The volume per atom of crystals that contain aluminium: locating a chosen value

One at a time, 11 crystals that contain aluminium are calculated with PBE in Quantum ESPRESSO until one shows a volume per atom of 11.99 Å³, within 0.20 Å³. Already known for each candidate is the mean atomic mass, given in the following table.

```
candidate  structure  mean atomic mass (u)
Al3Cu3Ru2      P-6m2                 59.22
YAlIn2N4        P3m1                 50.19
AlN        NiAs type                 20.49
Al3InO6           R3                 29.18
ScAlN2         P-6m2                 24.99
TiNbAlMo       F-43m                 65.93
AlGaAg2O4      P-6m2                 47.06
InAlN2          R-3m                 42.45
Ca2TaAlO6     P4/mmm                 38.41
LuYAl2O6       I-42m                 41.38
AlGaO3            Cm                 28.94
```

Earlier results for crystals that contain aluminium show that those with a higher mean atomic mass mostly have a larger volume per atom, which guides the choice among these candidates.

The search starts with Ca2TaAlO6, which gives 11.78 Å³. Since the result is too low, the next candidate has a higher mean atomic mass. This is LuYAl2O6, at 41.38 u, and it gives 10.08 Å³. The result for LuYAl2O6 went the wrong way, which shows that the mean atomic mass is not the only thing that counts. The search continues from here. Next, because the value is too low, comes YAlIn2N4, whose mean atomic mass of 50.19 u is higher. Its result is 15.22 Å³. On a straight line through the two latest results, the target lies near a mean atomic mass of 44.65 u. Among the remaining candidates, InAlN2 (42.45 u) is closest and yields 10.71 Å³. By a linear estimate from the last two results, the target corresponds to a mean atomic mass of about 44.65 u. The closest remaining candidate, AlGaAg2O4 at 47.06 u, gives 11.96 Å³. The crystal thus meets the target within the tolerance, and the search ended.